The question was which of 8 crystals that contain aluminium reaches an effective hole mass of 0.27 mₑ within 0.04 mₑ, and we answered it by calculating one candidate at a time with PW91 in SIESTA. The crystal structures had been relaxed beforehand with PBE. The table below lists the band gap of each candidate, as known from earlier calculations.

| candidate | structure | band gap (eV) |
|---|---|---|
| ScAl2GaIn2N6 | Cm | 1.522 |
| Al3Ga2Sb3As2 | Cm | 0.393 |
| AlGa2As3 | Cm | 0.564 |
| HfAl2PbO6 | Imm2 | 3.036 |
| ScAlGaInS6 | R3 | 1.552 |
| Al3GaInN5 | R3m | 1.321 |
| CaHfAl2O6 | Imm2 | 4.147 |
| ScAlInN3 | P3m1 | 1.652 |

For crystals that contain aluminium, earlier results show a larger effective hole mass mostly where the band gap is larger, so this trend guides the search.

1. The first candidate is ScAlGaInS6, whose effective hole mass comes out as 1.22 mₑ.
2. The result exceeds the target, so the next choice was Al3Ga2Sb3As2, with its smaller band gap of 0.393 eV. It gives 0.29 mₑ.

The target, 0.27 mₑ, is thus matched within the tolerance, and the search ends with this crystal after two runs.